We ask at which strain along [0001] under uniaxial stress the uniaxial stress of ZnSnO3 (R-3) reaches 0.83 GPa, within 0.20 GPa, and answer this with PBEsol calculations in VASP 6.6.1. Calculations are available only at the following settings: -1, -0.5, +0.5 and +1 %.

At -0.5 %, the initial run returns -0.84 GPa. The current value is too low, and the physics offers a clear guide here: more stretching needs more tensile stress. Following this, the search turns to +0.5 %, where the value is 0.84 GPa. With the result now inside the tolerance, the search ends. It required two runs in all. To reach exactly 0.83 GPa, an interpolation between the runs suggests a setting of about +0.494 %.